## Matching a wanted band gap within crystals that contain gallium

We search 11 crystals that contain gallium for a band gap of 2.78 eV, within 0.07 eV, running PBEsol in VASP on a single candidate at each step. For all candidates, the mean atomic mass is available beforehand, as listed below.

| candidate | mean atomic mass (u) |
|---|---|
| AlGa3P4 (Pmm2) | 45 |
| GaIn (zinc blende) | 92 |
| GaInP2 (Ima2) | 62 |
| GaAs (CsCl type) | 72 |
| Ga3InP4 (P-43m) | 56 |
| GaN (zinc blende) | 42 |
| GaInAs2 (P-4m2) | 84 |
| Ga3AlAs4 (P-43m) | 67 |
| GaAlAs2 (R3m) | 62 |
| ScGa3P4 (Cmmm) | 47 |
| GaAlN2 (P-4m2) | 31 |

The search draws on earlier results for crystals that contain gallium, which show that a higher mean atomic mass mostly comes with a smaller band gap.

A calculation on ScGa3P4 opens the search and returns 0.00 eV. Since the value is too low, the next choice is GaN, with a lower mean atomic mass of 42 u. The calculation returns 1.72 eV. Too low, so we turn to GaAlN2, whose mean atomic mass of 31 u is lower. It gives 2.79 eV. This meets the target of 2.78 eV, and the search stops after three runs.